A screen of crystals that contain copper by density of states near the Fermi level

This page records a search among 12 crystals that contain copper for a density of states near the Fermi level of 0.78 states/eV per atom (tolerance 0.02 states/eV per atom). Each candidate was calculated individually with PW91 as implemented in VASP 6.6.1.

The mean atomic mass is available for all candidates and is tabulated here.

```
candidate  structure  mean atomic mass (u)
CuMo            R-3m                    80
Nb2CuRu       P4/mmm                    88
LaCu2Si2      I4/mmm                    64
Ti2CuRu       P4/mmm                    65
Cu2IN             C2                    67
NiCuAgSn       F-43m                    87
Al3Ni2Cu        P4mm                    44
SrCaCu2O4     I4/mmm                    40
BeNiCu2       P4/mmm                    49
Cu3AuGe4        P2/m                    85
CuW           P4/mmm                   124
NiCu2Hg       P4/mmm                    97
```

Earlier results for crystals that contain copper show that those with a higher mean atomic mass mostly have a higher density of states near the Fermi level. This tendency guides the choice of the next candidate.

A first calculation on NiCu2Hg yields 0.33 states/eV per atom.

The value lies below the target. CuW, whose mean atomic mass is higher at 124 u, is therefore calculated next and gives 0.77 states/eV per atom.

Since the value is within the tolerance, this crystal is identified as the one sought, and no further candidates need to be examined.